### How we picked a crystal by its shear modulus from crystals of space group I4/mmm

Here the task was to find, among 10 crystals of space group I4/mmm, a crystal with a shear modulus of 55 GPa (tolerance 4 GPa). We worked through them one by one with SevenNet-l3i5 calculations in SevenNet 0.13.0. The table below gave the mean nearest-neighbour distance for every candidate, taken from earlier calculations.

| candidate | mean nearest-neighbour distance (Å) |
|---|---|
| Co4Cu3Ag | 2.55 |
| Al6Co | 2.66 |
| Ca5Se4O | 2.71 |
| TiTa2Mo2C5 | 2.16 |
| Al10CuPt4 | 2.55 |
| FeCo2Ni | 2.45 |
| Pt2BC2 | 1.73 |
| Zr5CN4 | 2.30 |
| TiTa2Cr2C5 | 2.09 |
| Co4NiGe10 | 2.43 |

We relied on a trend from earlier results for crystals of space group I4/mmm: a larger mean nearest-neighbour distance mostly came with a lower shear modulus.

The first candidate was FeCo2Ni, and its shear modulus came out as 95 GPa. Since the result was above the target, we moved to a larger mean nearest-neighbour distance and took Ca5Se4O (2.71 Å), which gave 29 GPa. From the last two results, a straight line gave about 2.61 Å as the mean nearest-neighbour distance to aim for. Among the remaining crystals Al6Co was closest, at 2.66 Å, and it gave 28 GPa. The result for Al6Co moved away from the target, against the rule of thumb, so mean nearest-neighbour distance was not all that mattered. We went on with the search. To bring the value up, the next pick had a smaller mean nearest-neighbour distance. It was Co4Cu3Ag, whose mean nearest-neighbour distance was 2.55 Å, and the result was 57 GPa. So this crystal was the one, and the search ended.